### Finding a target maximum zone-centre phonon frequency without LO shift among crystals that contain silicon

The question is which of 14 crystals that contain silicon has a maximum zone-centre phonon frequency without LO shift of 769 cm⁻¹, within 30 cm⁻¹. We calculate the maximum zone-centre phonon frequency without LO shift one candidate at a time with SevenNet-0 in SevenNet 0.13.0.

Earlier calculations give the following mean nearest-neighbour distance for each candidate.

| candidate | structure | mean nearest-neighbour distance (Å) |
|---|---|---|
| HfSi2SnO8 | I-4m2 | 1.725 |
| TiTaSiC | R3m | 2.276 |
| Mg2SiSnN4 | I-4 | 1.901 |
| PdPt3SiGe3 | Pm | 2.501 |
| NiPdSi2 | P2_1/m | 2.359 |
| HfSiSn2O8 | P3m1 | 1.798 |
| HfTaIn2Si2 | P-3m1 | 2.801 |
| ZrNbSi4 | P2/c | 2.613 |
| Ru2SiGe | Heusler | 2.596 |
| Ni2SiGe | P2_1 | 2.392 |
| HfCoPtSi2 | I-4m2 | 2.440 |
| LaFeSi | P4/nmm | 2.561 |
| WMoSi4 | Imma | 2.606 |
| TiPd3Si8 | Pm-3m | 2.505 |

Earlier work on crystals that contain silicon gives a useful rule of thumb: larger mean nearest-neighbour distance, mostly lower maximum zone-centre phonon frequency without LO shift. That is what steers the next pick.

Starting with Ru2SiGe, we get a maximum zone-centre phonon frequency without LO shift of 170 cm⁻¹. That is too low, so we move to a crystal with a smaller mean nearest-neighbour distance: Mg2SiSnN4, at 1.901 Å. It gives 771 cm⁻¹. This crystal fits the requirement, which wraps up the search after two runs.